The question is simple to state: what thickness of a hydrogen-capped film with (111) faces gives Si (diamond) a band gap of 1.580 eV, to within 0.020 eV? Calculations with HSE06 in VASP provide the answer. The geometries were fixed in advance by a relaxation with PBE, and these calculations used them as they were. The settings at which I am able to carry out runs are 9.5, 12.6, 15.8 and 19 Å.

The first run, at 12.6 Å, gives 1.664 eV.

The value so far is too high, but I do not yet know which way to go. A second run at 15.8 Å gives 1.572 eV.

This result lies within the tolerance of the target value, so no further run is needed.